The aim is a crystal with a mean nearest-neighbour distance of 2.45 Å, within 0.02 Å, chosen from 13 crystals that contain copper. Candidates are calculated one by one with PET-OMat-S in UPET 0.3.1. The following table gives the mean atomic mass of the candidates, which is known beforehand.

```
candidate            mean atomic mass (u)
Ba2CuTeSe6 (I4/m)                   93.96
NiCu2Ag2PdSn2 (Pm)                  93.17
Co4CuIrWMo (Pm)                     96.41
Cd3CoCu3Ag (P4mm)                   86.83
Cu3P (ReO3 type)                    55.40
ZnCr4CuSe8 (F-43m)                  69.19
Al3CuAs2Se2 (P-4m2)                 56.53
Al2CuAg (Imm2)                      56.34
In4Ni6CuPd (Pmm2)                   81.78
CuSbS2 (R3m)                        62.36
Ca3FeCu2O6 (P4/mmm)                 33.26
CaAlCuAs2 (Pmmm)                    56.09
Mg3Cu3As4 (P-43m)                   56.32
```

Earlier results for crystals that contain copper show that those with a higher mean atomic mass mostly have a larger mean nearest-neighbour distance. I use this to guide my choice.

1. The first candidate is Ba2CuTeSe6. It gives 2.73 Å.
2. Since the value lies above the target, I choose a crystal with a lower mean atomic mass. This is ZnCr4CuSe8 (69.19 u), which gives 2.46 Å.

This is near enough to 2.45 Å, and I take this crystal as the one sought.